You wanted to know at which pressure KCuH2O2 (C2) has a minimum direct gap of 3.018 eV, to within 0.010 eV. I ran r2SCAN in the unnamed plane-wave code at several settings to find out. Before these calculations, I relaxed the structures with PBEsol. The setup allows runs at 0, 2.5, 5 and 10 GPa, but not at any other setting.

First I tried 0 GPa and got 2.854 eV. After the first result came back too low at an end of the range, the search could only go one way. 5 GPa was next in line and returned 3.085 eV. Drawing a straight line through the last two results puts the target near 3.5 GPa, so I went to the closest setting, 2.5 GPa, and got 3.019 eV. This lands close enough to the target of 3.018 eV, and the search ended after three runs.

For reference, here are all of these runs in a table, in the order they were done.

| pressure (GPa) | minimum direct gap (eV) |
|---|---|
| 0 | 2.854 |
| 5 | 3.085 |
| 2.5 | 3.019 |